## Crystals of space group Cmm2: picking a crystal with the desired longitudinal speed of sound

The question is which of these 11 crystals of space group Cmm2 has a longitudinal speed of sound of 3.509 km/s, within 0.100 km/s. The longitudinal speed of sound is calculated with r2SCAN in the unnamed plane-wave code, one candidate at a time.

Here is the mean nearest-neighbour distance of each candidate, taken from earlier calculations:

```
candidate     mean nearest-neighbour distance (Å)
BaZrAg2Te4                                 2.8377
Mg2TaSb3O12                                1.9870
Zn2Cd3Hg3Se8                               2.5427
TaWMo2                                     2.7229
ZnCd3Te2Se2                                2.6057
ZnCd3Te2S2                                 2.5279
SiGeSn2O8                                  1.8684
SiGePb2O8                                  1.8873
TaNbW2                                     2.7372
Mg2BiSb3O12                                1.9974
Mg2Bi3SbO12                                2.0432
```

For crystals of space group Cmm2, earlier results link a larger mean nearest-neighbour distance to a lower longitudinal speed of sound in most cases. This is used to pick the next candidate.

Starting with BaZrAg2Te4, the calculated longitudinal speed of sound is 2.483 km/s.

Too low. The next candidate is ZnCd3Te2Se2, whose mean nearest-neighbour distance is smaller at 2.6057 Å, and it gives 3.543 km/s.

This is close enough to 3.509 km/s, and the search ends here after two runs.